**Finding the biaxial strain in the (001) plane at which CuSn5O6 (P4mm) reaches a target volume per atom**

To find out at which biaxial strain in the (001) plane the volume per atom of CuSn5O6 (P4mm) equals 17.16 Å³ to within 0.04 Å³, a series of rev-vdW-DF2 calculations was run in VASP 6.6.1. Only the settings -2.4, -1.2, 0, +1.2 and +2.4 % were available for the runs.

The search begins at -1.2 %, where the result is 16.91 Å³.

It is known that stretching a crystal usually gives it more volume. As the current value was too low, this pointed towards +1.2 %, and that run returned 17.35 Å³.

Drawing a straight line through the last two results, the target would be reached at about +0.2 %. The closest setting available is 0 %, and it gives 17.13 Å³.

As this falls within the allowed deviation from 17.16 Å³, the search stopped here, having taken three runs in total.